Task: find the biaxial strain in the (11-20) plane at which the minimum direct gap of MgO (P6_3/mmc) reaches 3.423 eV, within 0.007 eV. Each run calculates the minimum direct gap with PBE in VASP 6.6.1. Calculations can be run at -2.4, -1.6, -0.8 and 0 % and at no other settings.

A first run at 0 % yields 3.282 eV. Result of the first run, at the edge of the range: too low. The search therefore moves to the only side left and runs -1.6 %, obtaining 3.376 eV. The linear estimate from the last two runs is about -2.40 %. The next run uses the nearest available setting, -2.4 %, and gives 3.419 eV. The tolerance is met, which completes the search after three runs.